Ta2MoC3 (C2/m): strain along [001] under uniaxial stress required for a given volume per atom

Calculations with PET-OMat-S in UPET were used to find at which strain along [001] under uniaxial stress the volume per atom of Ta2MoC3 (C2/m) came to 10.880 Å³, within 0.008 Å³. The runs were restricted to the following settings: -1.5, -0.75, 0, +0.75 and +1.5 %.

At 0 %, the starting point, the result was 10.959 Å³.

−1.5 % was tried next and gave 10.880 Å³. It had been chosen because the value was too high and because stretching a crystal usually gives it more volume.

The target of 10.880 Å³ was thereby met within the tolerance, and the search ended after two runs.